### Dependence of the minimum direct gap of Ta2O5 (C2/c) on strain along [100] under uniaxial stress

The strain along [100] under uniaxial stress required for the minimum direct gap of Ta2O5 (C2/c) to reach 4.98 eV, within a tolerance of 0.01 eV, is located by a series of evGW0@r2SCAN runs in VASP. The crystal structures had been relaxed beforehand with HSE06. Only the settings 0, +0.75, +1.5 and +2.25 % were accessible to the calculations.

A value of 5.18 eV results from the initial calculation at 0 %. The value from the first run at an extreme setting was found to be too high, which left settings on one side only. +0.75 % was taken next and gave 5.12 eV. A straight line through the last two runs reaches the target at about +2.50 %. The nearest available setting, +2.25 %, gives 4.98 eV. The tolerance is therefore satisfied, and the search was completed after three runs.